### Dependence of the mean nearest-neighbour distance of ZnHgSe2 (R3m) on thickness of a film with (11-20) faces

The aim is to find the thickness of a film with (11-20) faces at which the mean nearest-neighbour distance of ZnHgSe2 (R3m) reaches 2.4686 Å, within 0.0010 Å. This is determined by calculations with PET-MAD-S 1.6 in UPET. Calculations can be carried out only at the following settings: 4.1, 6.2, 8.3 and 10.4 Å.

A first calculation at 10.4 Å gives a value of 2.4802 Å. At the limit of the range the value obtained was higher than required. The search therefore moves inward to 6.2 Å, for which the calculation gives 2.4643 Å. The target is enclosed by the runs at 6.2 Å and 10.4 Å. The setting 8.3 Å lies between them and gives 2.4679 Å. This result lies within the tolerance, and the search ended.